# Tuning the density of SrCaGa2H2F8 (I4/mmm) by adjusting the biaxial strain in the (100) plane

At what biaxial strain in the (100) plane does the density of SrCaGa2H2F8 (I4/mmm) reach 3.55 g/cm³, to within 0.01 g/cm³? Calculations with PET-OMat-S in UPET answer the question. Any answer has to come from a short list, since runs are available at -2, -1, 0, +1 and +2 % and nowhere in between.

Starting at 0 %, we obtain 3.60 g/cm³. So far the value is too high. Since stretching a crystal usually lowers its density, the next setting to try is +2 %, which gives 3.51 g/cm³. A straight line through the last two runs reaches the target at about +1.1 %. The nearest available setting is +1 %, which gives 3.55 g/cm³. This falls within the tolerance of the target, and the search ends after three runs.